We looked among 14 crystals that contain mercury for one whose volume per atom came to 27.66 Å³, within 0.30 Å³, calculating one candidate after another with Stillinger-Weber in LAMMPS 22 Jul 2025. The known mean atomic mass of the candidates is shown in the following table.

| candidate | mean atomic mass (u) |
|---|---|
| Cd3HgTe2S2 (P3m1) | 107 |
| Zn2CdHgTe4 (P-42m) | 119 |
| Hg4TeSeS2 (P1) | 134 |
| ZnCd2Hg3Te3Se3 (Cm) | 126 |
| Cd4HgSe5 (R3m) | 105 |
| Cd5Hg3Te6SeS (P1) | 128 |
| ZnHg2SeS2 (P1) | 102 |
| Hg2TeSe (P-4m2) | 152 |
| CdHg2S3 (I-4m2) | 102 |
| ZnCd2Hg2S5 (Imm2) | 85 |
| Zn6CdHgS8 (P3m1) | 60 |
| CdHgS2 (Pna2_1) | 94 |
| ZnCd2HgSe4 (P-4m2) | 101 |
| ZnCdHgTe3 (P3m1) | 127 |

For crystals that contain mercury, earlier results suggested that a higher mean atomic mass usually meant a larger volume per atom, so the search followed that lead. The search began with CdHg2S3, which gave 25.03 Å³. Too low, and the search moved to a higher mean atomic mass, choosing Zn2CdHgTe4 (119 u), which gave 30.99 Å³. The last two points, on a straight line, placed the target at a mean atomic mass of about 110 u. Among those left, Cd3HgTe2S2 with 107 u came closest. Its result was 29.07 Å³. With the result too high, the next pick was Cd4HgSe5, whose mean atomic mass was lower at 105 u. It gave 27.78 Å³. With that result, the search had found its crystal after four runs.